### Matching an effective hole mass within crystals that contain caesium

The goal is to find, among 11 crystals that contain caesium, one with an effective hole mass of 1.485 mₑ ± 0.070 mₑ. Each candidate is calculated with r2SCAN in VASP 6.6.1. Previous calculations provide the band gap of every candidate, as listed below.

| candidate | band gap (eV) |
|---|---|
| Cs5Rb6NaO12 (Pmm2) | 1.7 |
| CsCdP3O6 (R3) | 3.7 |
| CsCu2Br3 (Cmcm) | 1.9 |
| Cs4Sn3PbBr12 (Im-3m) | 0.9 |
| Cs2AgAuO2 (Amm2) | 1.7 |
| Cs2AgAuBr6 (I4/mmm) | 0.6 |
| CsMgBiH6 (P3m1) | 3.1 |
| CsYHgSe3 (Cmcm) | 1.8 |
| CsAlS2 (C2/c) | 4.1 |
| CsBe4P3 (P4/mmm) | 1.2 |
| CsAg2Br2Cl (Ama2) | 2.6 |

In earlier results for crystals that contain caesium, the effective hole mass is mostly larger where the band gap is larger. The search relies on this within these crystals. For CsYHgSe3, the first candidate, the calculated effective hole mass is 0.492 mₑ. The result is below the target. We move to a larger band gap and try CsMgBiH6 (3.1 eV), which gives 1.950 mₑ. The last two results, on a straight line, reach the target at a band gap of about 2.7 eV. We take CsAg2Br2Cl (2.6 eV), the nearest remaining, and get 1.516 mₑ. This crystal meets the target of 1.485 mₑ within tolerance, so the search stops.